# The lattice parameter a of Ba2NbBiO6 (P4/mmm) and the pressure needed to reach a given value

Our aim is to find the pressure at which Ba2NbBiO6 (P4/mmm) has a lattice parameter a of 4.2655 Å, within 0.0030 Å. To this end we carry out a series of PBE calculations in Quantum ESPRESSO. In answering this, we are restricted to the settings at which a run can be made, namely 0, 1.5, 3, 4.5 and 6 GPa.

Starting at 0 GPa, we obtain 4.3286 Å. We know that pressure usually shortens the lattice parameters. With the current value too high, this points us toward 1.5 GPa, and the run there gives 4.3113 Å.

Fitting a straight line to the last two points, we expect the target at about 5.5 GPa, so the next run is at 6 GPa, the nearest available setting. It yields 4.2663 Å. That falls within the tolerance, so no further runs are needed, and the search is complete after three runs.